Search for a target band gap among crystals of space group C2

Which of 13 crystals of space group C2 has a band gap of 4.089 eV, within 0.200 eV? To answer this, the band gap is computed with HSE03, using VASP, for one candidate at a time. The crystal structures were relaxed beforehand with a different method, PBEsol. The following table gives the known mean atomic mass of every candidate.

\begin{tabular}{lr}
\hline
candidate & mean atomic mass (u) \\
\hline
Al6SbAs2P3 & 44 \\
GeSnO4 & 43 \\
SiGeO4 & 27 \\
TeSe2 & 95 \\
Si2SnO6 & 30 \\
Si2GeO6 & 25 \\
Si3GeO8 & 24 \\
Hf3GeO8 & 61 \\
Rb2NaTi2AgO6 & 41 \\
Si4GeSnO12 & 28 \\
YScSi2O7 & 27 \\
ZrHfO4 & 56 \\
Te2Se & 111 \\
\hline
\end{tabular}

For crystals of space group C2, earlier results show a general trend: where the mean atomic mass is higher, the band gap is mostly smaller. This trend guides the choice.

The first calculation is made for Al6SbAs2P3 and yields 1.468 eV.

The result lies below the target, so the search turns to Si2GeO6, whose mean atomic mass of 25 u is lower. Its calculated value is 6.405 eV.

From the last two results, a linear estimate puts the target at a mean atomic mass of about 34 u. The best match among the remaining candidates is Si2SnO6, with 30 u. It gives 4.922 eV.

Since the result is above the target, a crystal with a higher mean atomic mass is chosen next. This is Rb2NaTi2AgO6, whose mean atomic mass is 41 u, and its result is 3.777 eV.

The search ended without a match. Judging from the results so far and the rule that guided the search, the sought crystal should have a mean atomic mass between 30 u and 41 u, but none of the untried candidates falls in that range. The closest result, 3.777 eV, belonged to Rb2NaTi2AgO6.